The aim is to find, among 9 crystals of three elements, one with an effective electron mass of 0.532 mₑ, within 0.020 mₑ. Candidates are calculated one by one with GLLB-SC in GPAW. Before these calculations, all structures were relaxed with PBE. The table lists the band gap of every candidate, taken from earlier calculations.

| candidate | structure | band gap (eV) |
|---|---|---|
| Ba3SrO4 | Pm-3m | 4.9 |
| TlClO4 | F-43m | 8.6 |
| Zn7HgS8 | Pm | 2.6 |
| Ge2N2O | Imm2 | 4.2 |
| MgZnF4 | P-42_1m | 8.4 |
| BaZrO3 | I4/mcm | 6.1 |
| Al6SbAs5 | P3m1 | 1.3 |
| Mg3Cd5Te8 | Amm2 | 2.2 |
| Si3Ge3N8 | Imm2 | 3.8 |

Earlier results for crystals of three elements show that those with a larger band gap mostly have a larger effective electron mass. This guides the choice.

1. Starting with BaZrO3 gives an effective electron mass of 0.597 mₑ.
2. Since the value is above the target, a candidate with a smaller band gap follows: Ba3SrO4, at 4.9 eV. Result: 0.542 mₑ.

This crystal meets the criterion, so no further candidates are checked.